Screening crystals of space group Pnnm by longitudinal speed of sound

The question is which of 15 crystals of space group Pnnm reaches a longitudinal speed of sound of 5.24 km/s, within 0.20 km/s. I compute the candidates one by one with r2SCAN in VASP 6.6.1. The volume per atom of each candidate is known from earlier calculations and is listed below.

\begin{tabular}{lr}
\hline
candidate & volume per atom (Å³) \\
\hline
FeP2 & 12.55 \\
RuAs2 & 16.88 \\
RuP2 & 14.55 \\
RuBi2 & 24.12 \\
CaCl2 & 28.09 \\
InSe & 27.68 \\
FeSe2 & 16.44 \\
FeS2 & 13.47 \\
FeTe2 & 21.14 \\
RuSb2 & 21.50 \\
OsP2 & 14.79 \\
PtSi2 & 15.99 \\
PtGe2 & 17.70 \\
OsSe2 & 18.59 \\
InS & 24.87 \\
\hline
\end{tabular}

Earlier results for crystals of space group Pnnm show that those with a larger volume per atom mostly have a lower longitudinal speed of sound. I used this to choose among the candidates.

The first candidate is PtSi2, with a longitudinal speed of sound of 5.53 km/s. Too high, so next comes RuAs2 with a larger volume per atom of 16.88 Å³, giving 6.27 km/s. Contrary to the rule of thumb, RuAs2 took the value further from the target. The volume per atom clearly does not decide everything, and I go on. Since the value is above the target, I choose OsSe2, whose volume per atom is larger at 18.59 Å³. Its result is 5.31 km/s. So this crystal is the one I was looking for, found after three runs.